Which of 12 crystals of four elements has a formation energy of -2.47 eV/atom, within 0.10 eV/atom? The formation energy is calculated with PBE in the unnamed plane-wave code, one candidate at a time. Known values of mean nearest-neighbour distance from earlier calculations:

```
candidate,structure,mean nearest-neighbour distance (Å)
SrCa2Ni3O6,Cmmm,2.0590
KScNb2O6,P4/mmm,2.1474
GaB2Sb2As,P3m1,2.2662
La3Mg3GaTl2,P-6,3.0828
Mg3HgSeS3,P3m1,2.5005
LaSc2AlO6,R3,2.0315
Cd3Hg3Se5S,P3m1,2.6684
Cd7HgSe2S6,Cm,2.5816
TiVSi2Ge2,P2,2.5454
Ta2NbVO10,Pm,1.8355
Sr2RuSnO6,I4/m,2.1298
VWSi2Ge2,Amm2,2.6226
```

Among crystals of four elements, a larger mean nearest-neighbour distance mostly goes with a higher formation energy, according to earlier results. The search uses this.

1. For Cd7HgSe2S6, the first candidate, the formation energy is -0.59 eV/atom.
2. The value is too high, so LaSc2AlO6 is tried next for its smaller mean nearest-neighbour distance of 2.0315 Å. It gives -3.25 eV/atom.
3. Linear estimate from the last two results: a mean nearest-neighbour distance of about 2.1928 Å. Next is KScNb2O6, nearest at 2.1474 Å, giving -2.45 eV/atom.

This is the crystal that was looked for, and the search ends.